The mean nearest-neighbour distance of HfTi2GeO8 (Pmm2) depends on the biaxial strain in the (001) plane, and the task is to find the setting at which it equals 1.8839 Å within 0.0020 Å. All calculations use r2SCAN+rVV10 in the unnamed code. For this question, the available settings are -3, -2, -1 and 0 %. Runs at any setting in between cannot be made.

The initial run is made at −1 % and gives 1.8782 Å. So far the value is too low. Since stretching a crystal usually moves its atoms apart, the next setting should lie on the side that corrects this, and 0 % was chosen. It gave 1.8871 Å. The search ends without a setting that meets the target of 1.8839 Å. It lies between the results of −1 % and 0 %, two neighbouring settings, and neither is close enough. The nearer one is 0 %, which gives 1.8871 Å. Joining the two results by a straight line, one would expect to reach the target at about −0.4 %.